Calculations with PET-OMat-S in UPET 0.3.1 are used to search 12 crystals of space group P-3m1 for a bulk modulus of 152 GPa, within 7 GPa. One candidate is calculated at a time.

For each candidate, the volume per atom is already known from previous calculations and is listed below.

\begin{tabular}{lr}
\hline
candidate & volume per atom (Å³) \\
\hline
Al2GaAs3 & 19.014 \\
CaLi2Ag3 & 20.165 \\
TiMoSe2 & 16.930 \\
CaMg2Sb2 & 28.883 \\
Al6NiCu2 & 15.778 \\
Ni2RuSi6 & 13.973 \\
Ni7IrSi4 & 11.292 \\
CaMg2Bi2 & 30.858 \\
HfRuN2 & 11.194 \\
Ta3Al2W3C4 & 12.994 \\
Cu5AuSn6 & 20.108 \\
YScN2 & 13.109 \\
\hline
\end{tabular}

For crystals of space group P-3m1, earlier results indicate that the bulk modulus is mostly lower where the volume per atom is larger. This trend is used to select the next candidate. For Cu5AuSn6, the first candidate, the calculated bulk modulus is 72 GPa. The result lies below the target, so YScN2 is taken next because of its smaller volume per atom of 13.109 Å³. It gives 171 GPa. Drawing a straight line through the two most recent results gives a volume per atom of roughly 14.452 Å³. Among those left, Ni2RuSi6 (13.973 Å³) is nearest and yields 152 GPa. This is the crystal in question, and no further candidates are examined.